This section follows a search for the pressure that brings the lattice parameter a of SrEuZrHfO6 (F-43m) to 8.19 Å, with a tolerance of 0.01 Å, based on r2SCAN runs in VASP 6.6.1. Runs are available at 0, 2, 4 and 6 GPa and at no other settings, which means the setting in question can only be one of these.

The search begins at 0 GPa, where the result is 8.25 Å. It is known that pressure usually shortens the lattice parameters. With the current value too high, this pointed the search toward 2 GPa, and the run there gave 8.22 Å. A straight line through the last two runs reaches the target at about 4.0 GPa, so the nearest available setting, 4 GPa, is taken next and gives 8.19 Å. This satisfies the tolerance, and the search is complete.